This memo tracks a search: for Cd3Hg2Se5 (I-4m2), what biaxial strain in the (110) plane brings the density to 6.683 g/cm³ within 0.008 g/cm³? Each run uses PBEsol in VASP 6.6.1. For this study, runs are limited to -3.6, -2.4, -1.2 and 0 %, with nothing in between.

We start at 0 % and get 6.588 g/cm³. So far the result is too low. We know that stretching a crystal usually lowers its density, so that points to −2.4 % as the next setting. It gives 6.685 g/cm³. Close enough to the target of 6.683 g/cm³, so we are done after two runs.